Target: an elastic constant C44 of 26 GPa, within 1 GPa. The candidates are 12 crystals of space group R3m. We run GFN1-xTB calculations in tblite 0.8.0, one crystal after another.

The volume per atom of every candidate is already known from earlier calculations. Here they are.

| candidate | volume per atom (Å³) |
|---|---|
| Si6GeSn3 | 24.8 |
| AlB4N5 | 6.9 |
| In4AsP2N | 24.4 |
| Al4InP5 | 22.5 |
| In5P4N | 24.8 |
| Al7As5P2 | 21.5 |
| Al2GaIn4P7 | 24.3 |
| Al7AsP6 | 21.5 |
| AlIn6As2P5 | 25.9 |
| Ga2In5As3P4 | 25.5 |
| Al2In5As3P4 | 25.0 |
| Al4AsP3 | 21.5 |

In earlier results for crystals of space group R3m, candidates whose volume per atom is larger mostly have an elastic constant C44 that is lower. We rely on this when choosing.

First up is In5P4N, with an elastic constant C44 of 20 GPa. Below target. The next choice is Al2GaIn4P7, with a smaller volume per atom of 24.3 Å³. Its result is 26 GPa. This is the crystal the search was after. It took two runs to find it.